At what pressure does the density of ZrTa2NbSi4 (Pmmm) come to 8.41 g/cm³, within 0.03 g/cm³? This is settled by calculations with UPET using PET-OMat-S. Because runs can be performed only at 0, 3, 6 and 9 GPa, the discussion that follows is confined to these settings.

At 0 GPa, the initial calculation yields 8.31 g/cm³. The result so far was too low, and since pressure raises the density, the next run used 6 GPa, which gave 8.62 g/cm³. On a linear estimate the target lies at about 1.9 GPa, and at 3 GPa, the nearest setting available, one obtains 8.47 g/cm³. Although the neighbouring settings 0 GPa and 3 GPa bracket the target of 8.41 g/cm³, neither result lies within the tolerance, so no setting meets the requirement. Of the two, 3 GPa comes closest with 8.47 g/cm³, and linear interpolation places the target at about 1.9 GPa.